The question here is at which thickness of a film with (100) faces the work function of Sc4AlN5 (C2/m) reaches 2.586 eV, within 0.010 eV. Calculations with PBEsol in SIESTA 5.4.2 are used to answer it. Calculations are available only at the following settings: 4.5, 9, 13.5 and 18 Å.

A first calculation at 4.5 Å yields 3.040 eV. Starting at the limit of the range, the first run gave too high a value. The remaining settings all lie on one side of it. Of these, 13.5 Å comes next. Its run gives 2.579 eV. This is within the tolerance, so the search ends here after two runs.